### A screen of crystals of space group P-43m by density

We looked for a crystal among 13 crystals of space group P-43m whose density is 6.623 g/cm³, with a tolerance of 0.100 g/cm³. Each candidate was calculated in turn with r2SCAN in GPAW. The known mean atomic mass values of the candidates are these:

| candidate | mean atomic mass (u) |
|---|---|
| VCu3Se4 | 70 |
| In4As3P | 89 |
| Ga4As3P | 67 |
| TaCu3S4 | 62 |
| Hg4TeSe3 | 146 |
| Hg3PbTe4 | 165 |
| ZnCd3Se4 | 90 |
| Cd4Te3Se | 114 |
| Mg4Te3Se | 70 |
| Hg3Sb2P4 | 108 |
| Al4As3P | 45 |
| Ge5Sn3 | 90 |
| Ta3SiGe4 | 108 |

To pick candidates, we used a trend from earlier results for crystals of space group P-43m. There, a higher mean atomic mass mostly comes with a higher density.

For VCu3Se4, our first candidate, we get a density of 5.276 g/cm³.

Since this is too low, the next candidate should have a higher mean atomic mass. We chose Hg3Sb2P4 (108 u) and got 6.678 g/cm³.

This crystal fits the target of 6.623 g/cm³, and the search ends after two runs.